Band gap across crystals that contain indium and the search for a target value

Among 11 crystals that contain indium, I looked for one with a band gap of 1.460 eV to within 0.050 eV. The calculations were done with LDA in VASP, one candidate at a time.

Earlier calculations give the volume per atom for every candidate, as follows:

```
candidate	volume per atom (Å³)
Sc3InN4 (Cmmm)	11.27
In2PTe (Ama2)	25.54
ScGaInN3 (C2/m)	10.91
GaIn2As3 (Imm2)	25.59
In2TeS (Fmmm)	26.79
InAlN2 (Pmn2_1)	12.46
ScInN2 (P4/mmm)	11.65
LiInSe2 (I4/mcm)	22.05
In3AsP2 (P6_3mc)	25.66
AlIn4SbAsP3 (Pm)	26.01
AlGa2InP4 (Cm)	20.99
```

The choice was guided by earlier results for crystals that contain indium, where those with a larger volume per atom mostly had a smaller band gap.

1. I started with GaIn2As3, which gave 0.000 eV.
2. Too low, so the search moved to a smaller volume per atom. The next candidate, Sc3InN4 with 11.27 Å³, gave 0.611 eV.
3. The result lies below the target. The next candidate was ScGaInN3, with a smaller volume per atom of 10.91 Å³, and it gave 1.449 eV.

Since that is close enough to 1.460 eV, this crystal is the one the search was meant to find, and the search ends after three runs.